### Screening crystals of two elements for a target elastic constant C44

The candidates are 13 crystals of two elements. The goal is an elastic constant C44 of 67.25 GPa, within 5.00 GPa. Each candidate is calculated separately with r2SCAN in VASP.

The following table lists the volume per atom of each candidate. These values come from earlier calculations.

\begin{tabular}{lrr}
\hline
candidate & structure & volume per atom (Å³) \\
\hline
Co3Au & Cu3Au type & 12.67 \\
TaCd3 & Cu3Au type & 19.38 \\
CaIn3 & Cu3Au type & 25.79 \\
Al2Ir & antifluorite & 16.69 \\
SrTe & rock salt & 37.79 \\
AuBi2 & fluorite & 28.91 \\
MnO2 & Fd-3m & 10.85 \\
SrS & rock salt & 27.65 \\
BiF3 & ReO3 type & 23.08 \\
WN & WC type & 10.16 \\
CdF2 & fluorite & 13.15 \\
HgSe & P3\_221 & 27.84 \\
TiO2 & I4\_1/amd & 11.47 \\
\hline
\end{tabular}

Earlier results for crystals of two elements show that those with a larger volume per atom mostly have a lower elastic constant C44. This guides the choice of candidates.

CaIn3 is calculated first. It gives 26.22 GPa. This result is too low. The next candidate therefore has a smaller volume per atom. It is TaCd3, with a volume per atom of 19.38 Å³. Its result is 67.63 GPa. This is the crystal the search was looking for. It was found after two runs.